The aim is to find, among 9 crystals that contain indium, one with a minimum direct gap of 1.095 eV within 0.030 eV. Candidates are calculated one by one using PBE+U in GPAW. The crystal structures were relaxed beforehand with PBEsol. The mean atomic mass of each candidate is already known and is listed below.

```
candidate   structure  mean atomic mass (u)
LaV2InO8        I-4m2                    40
Ga3InCu4O8      P-3m1                    44
ScIn2Cu3O6       C2/m                    47
ScInCu2O4       P-3m1                    44
ScInCu2O4        C2/m                    44
AlInSn2O6          R3                    48
GaInCu2O4        P2/m                    47
AlInCu2O4        P2/m                    42
InCuW2O8           P2                    56
```

Among crystals that contain indium, a higher mean atomic mass has mostly gone with a smaller minimum direct gap in earlier results. The search uses this to decide which candidate to try. The calculation for ScInCu2O4 (P-3m1), the first candidate, yields a minimum direct gap of 1.858 eV. Too high. The next choice is AlInSn2O6, whose mean atomic mass of 48 u is higher, and it yields 1.588 eV. Linear estimate for the mean atomic mass at the target: about 55 u. Nearest remaining candidate: InCuW2O8, at 56 u, giving 1.083 eV. With this result inside the tolerance, the crystal sought has been found.